The question here is what strain along [010] under uniaxial stress brings the density of BaTi2PbO6 (Amm2) to 6.935 g/cm³, within 0.009 g/cm³. Runs with SCAN in VASP 6.6.1 are used to find it. The data set contains runs for 0, +0.8, +1.6 and +2.4 %, and for no other settings.

The first setting tried is 0 %, and the result is 7.052 g/cm³. So far the value is too high. It is known that stretching a crystal usually lowers its density. This points to +1.6 % as the next setting, and the run there gives 6.963 g/cm³. A straight line through the last two runs reaches the target at about +2.10 %. The nearest available setting is +2.4 %, which gives 6.919 g/cm³. The search ends without a match. Of the available settings, +1.6 % and +2.4 % are neighbours, and their results fall on either side of 6.935 g/cm³. Neither lies within the tolerance. The nearer one is +2.4 %, at 6.919 g/cm³. Interpolating linearly between them gives about +2.11 % for the target.

The following table gives each of these runs in turn, in the same order as they were carried out.

```
strain (%)  density (g/cm³)
0                     7.052
1.6                   6.963
2.4                   6.919
```